Films that contain selenium: search by surface energy

The goal is to find, among 12 films that contain selenium, one with a surface energy of 0.49 J/m² ± 0.02 J/m². Each candidate is calculated with PBEsol in SIESTA.

The table lists the mean nearest-neighbour distance of each candidate, taken from earlier calculations.

| candidate | crystal structure | film | mean nearest-neighbour distance (Å) |
|---|---|---|---|
| Pb5Te2Se3(100) | C2/m | 12.7 Å | 2.936 |
| BaSe(001) | rock salt | 13.1 Å | 3.222 |
| Cu2GeSe3(010) | Imm2 | 17.5 Å | 2.382 |
| SiSe2O6(010) | P2_1/c | 6.5 Å | 1.801 |
| CuSe(10-10) | NiAs type | 10.1 Å | 2.538 |
| NiTeSe(11-20) | P3m1 | 3.7 Å | 2.369 |
| CdSnTeSe(11-20) | R3m | 8.5 Å | 2.754 |
| SnPbSe2(100) | P4/nmm | 4.3 Å | 2.816 |
| TaSeN(010) | P2_1/c | 11.5 Å | 2.188 |
| PdSe2(111) | Pa-3 | 10.9 Å | 2.532 |
| InCuSeS(11-20) | P3m1 | 4.0 Å | 2.345 |
| MgCdSe2(11-20) | P3m1 | 6.5 Å | 2.573 |

In earlier results for films that contain selenium, the surface energy is mostly lower where the mean nearest-neighbour distance is larger. The search relies on this within these crystals. For MgCdSe2(11-20), the first candidate, the calculated surface energy is 0.45 J/m². That is too low, so a crystal with a smaller mean nearest-neighbour distance comes next: PdSe2(111), with a mean nearest-neighbour distance of 2.532 Å. It gives 0.81 J/m². Above the target, so the search turns to a larger mean nearest-neighbour distance. CuSe(10-10), at 2.538 Å, yields 0.72 J/m². The search ends here without a match. The results so far and the search rule put the wanted crystal at a mean nearest-neighbour distance between 2.538 Å and 2.573 Å, but none of the untried candidates falls in that range. The closest result was that of MgCdSe2(11-20), at 0.45 J/m².